Using PET-MAD-S 1.6 in UPET, the transverse speed of sound is calculated for candidates from 14 crystals of space group P4/mmm that contain aluminium in turn until one lies within 0.1 km/s of 4.3 km/s. For each candidate, the mean nearest-neighbour distance from earlier calculations is given below.

| candidate | mean nearest-neighbour distance (Å) |
|---|---|
| Al5RhW2 | 2.69 |
| TiAl6W | 2.68 |
| Al2CoRu | 2.53 |
| Al2RhRu | 2.58 |
| TaAl6Cu | 2.74 |
| HfAl | 2.94 |
| Al2SbAs | 2.76 |
| TaAl6W | 2.69 |
| Al2PtRu | 2.61 |
| Zr2TiAl | 3.00 |
| LuAlIn2 | 3.10 |
| Al3CuRu2 | 2.55 |
| TiAl | 2.81 |
| K2AlF5 | 2.05 |

The candidates are crystals of space group P4/mmm that contain aluminium. For such crystals of space group P4/mmm that contain aluminium, earlier results link a larger mean nearest-neighbour distance with a lower transverse speed of sound in most cases. The choice relies on this link.

The first calculation, for HfAl, yields a transverse speed of sound of 2.6 km/s. Below target. Next is Al2CoRu, chosen for its smaller mean nearest-neighbour distance (2.53 Å), with the result 4.3 km/s. This crystal is the one that was looked for, and the search ends here.